Tuning the mean nearest-neighbour distance of NiPdSi2 (P4mm) through the pressure

To find the pressure at which NiPdSi2 (P4mm) attains a mean nearest-neighbour distance of 2.3609 Å, within 0.0007 Å, we performed a series of PBEsol calculations with VASP 6.6.1. Since runs are possible only at 0, 1.5, 3 and 4.5 GPa, the answer is restricted to these values.

Starting at 1.5 GPa, we obtain 2.3565 Å. It is known that pressure usually brings the atoms closer together. As the current result was too low, this pointed to 0 GPa as the next setting, and the run there gave 2.3612 Å. This is close enough to the target of 2.3609 Å to fall within the tolerance, which ended the search. If one interpolates between the runs, the target of exactly 2.3609 Å is reached near 0.10 GPa.